Finding a crystal with a chosen formation energy among crystals of space group P-1 that contain molybdenum

There are 8 crystals of space group P-1 that contain molybdenum to choose from. The target is a formation energy of −0.3277 eV/atom, with a tolerance of 0.0600 eV/atom. The candidates are calculated one after another with PBE in CP2K 2026.2.

The mean atomic mass is already known for every candidate. It is listed in the table below.

| candidate | mean atomic mass (u) |
|---|---|
| Li3GaMo2As2O14 | 30 |
| Li3InMo2As2O14 | 32 |
| WMo3 | 118 |
| TiWMoSnS8 | 59 |
| Li3AlMo2As2O14 | 28 |
| TiAl12WMo2 | 47 |
| TaNbMo2As4 | 96 |
| Li3ScMo2As2O14 | 29 |

Earlier results for crystals of space group P-1 that contain molybdenum show a trend. Those with a higher mean atomic mass mostly have a higher formation energy. We use this to guide the choice. The first candidate is TiWMoSnS8. Its formation energy comes out as −0.6904 eV/atom. This result is too low. So the next candidate should have a higher mean atomic mass. I chose TaNbMo2As4, with a mean atomic mass of 96 u. It gives −0.3709 eV/atom. TaNbMo2As4 gives −0.3709 eV/atom, which is close enough to −0.3277 eV/atom. The whole search used two runs.